Tuning the volume per atom of TaNbN2 (P-6m2) by pressure

The question is which pressure gives TaNbN2 (P-6m2) a volume per atom of 10.270 Å³, allowing a deviation of 0.020 Å³. I answer it with VASP 6.6.1, at the PBEsol level. The available settings are limited to 0, 3, 6 and 12 GPa. No other settings can be run.

The first run, at 0 GPa, gives 10.445 Å³. So far the result is too high. It is known that pressure lowers the volume per atom. This points me to 3 GPa, and that run gives 10.358 Å³. A linear estimate from the last two runs puts the target near 6.0 GPa. I run at 6 GPa, the closest available setting, and get 10.275 Å³. This is within the tolerance, so I stop here.